# Matching a desired defect formation energy within a set of zinc vacancies

Our question is which of 12 zinc vacancies has a defect formation energy equal to 0.9 eV, within a tolerance of 0.2 eV. We answer it by calculating one candidate at a time, with PBEsol in the unnamed code. The table below lists the outward shift of the neighbours of each candidate, as known from earlier calculations.

```
candidate,crystal structure,defect,mean outward shift of neighbours (Å)
ZnGeO3,R-3,"Zn vacancy, cell of 39 atoms",0.06
Zn5CdTeSe5,Cm,"Zn vacancy (site 3 of 5), cell of 35 atoms",-0.12
Zn3CdSn2O8,Pm,"Zn vacancy (site 1 of 3), cell of 27 atoms",0.08
Th3LaZn2,Fmm2,"Zn vacancy, cell of 23 atoms",0.12
ZnCu7,P2/m,"Zn vacancy, cell of 31 atoms",-0.04
MgZn7O8,Amm2,"Zn vacancy (site 2 of 4), cell of 31 atoms",0.17
Zn3Al2Pt3,Pm,"Zn vacancy (next to 3 Al, 6 Pt and 4 Zn), cell of 31 atoms",-0.04
Zn2BiSbO6,R-3,"Zn vacancy, cell of 39 atoms",0.16
KLaZnH6,P3m1,"Zn vacancy, cell of 53 atoms",0.21
Mg2ZnCdO4,P3m1,"Zn vacancy, cell of 31 atoms",0.19
Ti2ZnCdO6,R3,"Zn vacancy, cell of 39 atoms",0.15
ThZn4,I4/mmm,"Zn vacancy (5-fold site), −1.5% biaxial strain in the (001) plane, cell of 24 atoms",-0.25
```

It helps to know a trend seen in earlier results for zinc vacancies: a larger outward shift of the neighbours usually comes with a higher defect formation energy. We rely on this trend when picking candidates.

A first calculation is made for the Zn vacancy in Zn5CdTeSe5. The result is 3.0 eV. Because this is too high, the next run is for the Zn vacancy in ThZn4, a crystal with a smaller outward shift of the neighbours (-0.25 Å). It yields 1.1 eV. Its value matches the target of 0.9 eV within the tolerance, so this crystal is the one we sought.